### Biaxial strain in the (001) plane and the volume per atom of Si3GeO8 (C2)

Calculations with PBEsol in VASP 6.6.1 were used to find at which biaxial strain in the (001) plane the volume per atom of Si3GeO8 (C2) came to 14.416 Å³, within 0.080 Å³. Runs were possible only at -2.4, -1.2, 0, +1.2 and +2.4 %.

At 0 %, the first result was 14.779 Å³. The value so far was too high. Since stretching a crystal usually gives it more volume, the next run used -1.2 %, which gave 14.400 Å³. This met the target within the tolerance. In all, two runs were made.